## Searching crystals of space group I-42m that contain sulfur for a wanted density

This search asks which of 11 crystals of space group I-42m that contain sulfur reaches a density of 4.636 g/cm³, within 0.100 g/cm³. We use SevenNet-l3i5 in SevenNet 0.13.0 and calculate one candidate at a time. The table below gives the known mean atomic mass of each candidate.

```
candidate	mean atomic mass (u)
Hf3SnS8	75.9
Hg4TeS3	128.3
KNa2SbS4	41.9
K2NaSbS4	43.9
Cu2HgGeS4	66.1
Al4CSN2	22.5
CdCu2SnS4	60.8
BaSrPb2S6	83.2
ZrHf3S8	73.6
SrCaPb2S6	73.4
Hf3TiS8	70.0
```

To choose among the candidates, we relied on a trend seen in earlier results for crystals of space group I-42m that contain sulfur: a higher mean atomic mass mostly goes with a higher density. The first candidate is Cu2HgGeS4, and its density comes out as 5.358 g/cm³. That lies above the target, so we move to K2NaSbS4, which has a lower mean atomic mass of 43.9 u. The calculation gives 2.589 g/cm³. From a linear estimate based on the last two results, a mean atomic mass of about 60.3 u should reach the target. The best match left is CdCu2SnS4, at 60.8 u, which gives 4.637 g/cm³. So this is the crystal that was sought, and the search ends at this point.